### CdS (wurtzite): locating a target lattice thermal conductivity at 300 K as a function of shear strain between [0001] and [1-100]

The shear strain between [0001] and [1-100] at which the lattice thermal conductivity at 300 K of CdS (wurtzite) reaches 13.51 W/(m K), within 0.01 W/(m K), is determined from r2SCAN calculations performed with VASP 6.6.1. Only the settings 0, +0.75, +1.5 and +2.25 % were accessible to the calculations.

The first run, at 0 %, gives 14.71 W/(m K). The value from the first run at an extreme setting was found to be too high, which left settings on one side only. +1.5 % was taken next and gave 13.49 W/(m K). Since the target lies between the results at 0 % and +1.5 %, a run at +0.75 % is performed next, yielding 13.52 W/(m K). This result is within the tolerance, so the search was concluded.